At what share of Ba replaced by Ca does the lattice parameter a of Ba2PdO3 (Immm) reach 3.5785 Å within 0.0300 Å? Runs with PBEsol in VASP settle this. Calculations are available only at 0, 25, 50, 75 and 100 %, so the answer must be chosen from these settings.

At 75 %, the starting point, the result is 3.4803 Å. The value is below the target. As a single point gives no direction, the next run is at 50 %, which yields 3.5713 Å. With this result inside the tolerance, the search stops.